## A crystal with a chosen onset of strong absorption among crystals that contain titanium

This search covers 11 crystals that contain titanium. The target onset of strong absorption is 0.8 eV, within 0.1 eV. Candidates are calculated one after the other with r2SCAN in VASP.

Table: minimum direct gap for each candidate, from earlier calculations.

```
candidate                  minimum direct gap (eV)
TiGeO4 (I-4)                                 4.954
TiSnBr6 (Fm-3m)                              1.513
Ti3Bi4O12 (I4/mmm)                           2.773
TiSnCl6 (Fm-3m)                              1.735
BaTiO3 (P4mm)                                2.614
PbTiO3 (cubic perovskite)                    1.942
TiGeO3 (cubic perovskite)                    2.460
TiO2 (I4_1/amd)                              2.822
TiO2 (Pbca)                                  2.680
TiSnF6 (Fm-3m)                               2.735
TiSe2 (Pbcn)                                 0.285
```

For crystals that contain titanium, earlier results link minimum direct gap and onset of strong absorption. A larger minimum direct gap mostly comes with a higher onset of strong absorption. The choice below follows this.

Start with TiGeO3. The run gives 3.2 eV. The result is too high. Next is a crystal with a smaller minimum direct gap: TiSe2, with 0.285 eV. It gives 0.8 eV. This is the crystal we were looking for. No further candidate is needed.